Which thickness of a film with (11-20) faces gives PdPt (R-3m) the mean nearest-neighbour distance we want?

At which thickness of a film with (11-20) faces does the mean nearest-neighbour distance of PdPt (R-3m) reach 2.6396 Å, within 0.0008 Å? I answer this with PET-OMAD-S calculations in UPET. Keep in mind that the calculations cover just 5.5, 6.9, 8.2 and 9.6 Å. Values in between were not computed.

I start at 9.6 Å and get 2.6648 Å. Too high on the first run, at a setting that cannot be pushed further: so the remaining candidates all lie on one side. The next run uses 6.9 Å and gives 2.6397 Å. Close enough: the search finishes here, after two runs in total.